### Which of the crystals that contain sulfur reaches a target density

Among 12 crystals that contain sulfur, we look for a crystal whose density equals 4.27 g/cm³ within 0.20 g/cm³. Each candidate is calculated in turn with r2SCAN+rVV10 in the unnamed code. The table below lists the mean atomic mass of each candidate, which is known beforehand.

```
candidate	mean atomic mass (u)
SnS2 (P6_3mc)	61
Sb4SeS (P-3m1)	100
H5C4SNO4 (P-1)	11
Pb6Te3SeS2 (Pmmm)	147
Zr3SiS8 (P-3m1)	47
TiMoSe2S2 (P3m1)	61
Pb2SeS (P4/mmm)	131
PbS (rock salt)	120
In4SeS (P-3m1)	95
CS2 (R-3c)	25
ZrS2 (P6_3mc)	52
VS2 (P6_3mc)	38
```

For crystals that contain sulfur, earlier results link a higher mean atomic mass to a higher density in most cases, which directs the search.

1. We start with VS2, whose density comes out at 3.57 g/cm³.
2. This is too low, so we turn to a crystal with a higher mean atomic mass: Zr3SiS8, with 47 u, gives 3.55 g/cm³.
3. With Zr3SiS8, the result moves the wrong way, against the rule of thumb. This means mean atomic mass does not account for everything, and we go on with the search. To bring the value up, we select SnS2, whose mean atomic mass of 61 u is higher, and obtain 4.38 g/cm³.

This crystal therefore matches the target of 4.27 g/cm³, and the search stops after three runs.